Selecting from single layers by effective electron mass

We look among 15 single layers for one with an effective electron mass of 0.545 mₑ, within 0.030 mₑ. The effective electron mass is calculated for one candidate at a time, with rVV10 in the unnamed code. Earlier calculations give the minimum direct gap of each candidate:

| candidate | minimum direct gap (eV) |
|---|---|
| WMoO6 | 2.19 |
| PbBr2 | 3.03 |
| Tl2O | 0.96 |
| PbSeO3 | 3.68 |
| WTe2 | 1.02 |
| MoTe2 | 1.03 |
| Bi3SbTe6 | 1.12 |
| ScInTe3 | 0.62 |
| InSbS | 1.59 |
| HfIn2Se3 | 0.63 |
| AsSe2 | 1.67 |
| PbAs2Te2Se2 | 0.95 |
| V2MoO8 | 1.69 |
| MoTe4Br | 1.02 |
| Bi2Te3 | 1.01 |

Earlier results for single layers show that a larger minimum direct gap mostly goes with a larger effective electron mass. This guides the choice.

We start with V2MoO8. It gives 0.990 mₑ. Too high, so a crystal with a smaller minimum direct gap is tried: ScInTe3, at 0.62 eV, which gives 0.284 mₑ. Since this is too low, a crystal with a larger minimum direct gap is taken next: InSbS, with a minimum direct gap of 1.59 eV, which gives 0.239 mₑ. The value for InSbS moved away from the target. Thus minimum direct gap is not the only factor. We go on. Since the value is too low, we try AsSe2. Its minimum direct gap of 1.67 eV is larger. The result is 0.547 mₑ. It meets the target within the tolerance. The search ends after four runs.